# A set minimum direct gap sought among crystals of two elements

The question was which of 10 crystals of two elements came to a minimum direct gap of 3.25 eV, within 0.10 eV. Candidates were calculated one after the other with r2SCAN in GPAW. Geometry: relaxed with LDA prior to the calculations recorded here. Listed below is the mean atomic mass of each candidate, known in advance.

| candidate | structure | mean atomic mass (u) |
|---|---|---|
| K2S | antifluorite | 36.8 |
| PbTe | rock salt | 167.4 |
| ZnSe | wurtzite | 72.2 |
| InSb | wurtzite | 118.3 |
| MgTe | P6_3/mmc | 76.0 |
| GaP | wurtzite | 50.3 |
| Ta2O5 | Cmmm | 63.1 |
| HfO2 | P2_1/c | 70.2 |
| CdSe | zinc blende | 95.7 |
| ZnO | wurtzite | 40.7 |

For crystals of two elements, earlier results showed mean atomic mass and minimum direct gap moving in opposite directions: where the mean atomic mass was higher, the minimum direct gap was mostly smaller. The candidates were chosen accordingly.

First candidate: MgTe. Its minimum direct gap came out as 1.21 eV.

Result too low. Moved to a lower mean atomic mass with K2S (36.8 u): 3.25 eV.

The value fell within the tolerance, so the search ended with this crystal.